For AlN (P4_2/mnm), we want the share of Al replaced by Sc at which its volume per atom equals 13.9 Å³ within 0.2 Å³. Runs with LDA in CP2K settle this. The settings available for the runs were 0, 25, 50, 75 and 100 %, and no others.

The search begins at 75 %, with a result of 13.3 Å³.

That is too low, and one run does not tell us which way to go, so a second run follows at 50 %. It gives 12.4 Å³.

A linear estimate from the last two runs puts the target near 92 %, so we run at 100 %, the closest setting available, and get 14.0 Å³.

Since the result now agrees with the target within the tolerance, no further runs are needed.